In this exercise we ask at which share of Hf replaced by Nb the formation energy of SrHfO3 (Pnma) reaches -3.540 eV/atom, within 0.030 eV/atom. We answer the question with PBEsol calculations in CP2K 2026.2. You are limited to the settings 0, 25, 50, 75 and 100 %, and no runs can be made at values in between.

The first calculation, at 25 %, yields -3.364 eV/atom. The value lies above the target. Since one run does not show the direction, we try 50 % next, which gives -3.200 eV/atom.

That moved us away from the target, so the next run is on the other side, at 0 %. It gives -3.544 eV/atom. This meets the target of -3.540 eV/atom within the tolerance, and the search is complete. An interpolation between the runs places the exact value of -3.540 eV/atom at about 0.6 %.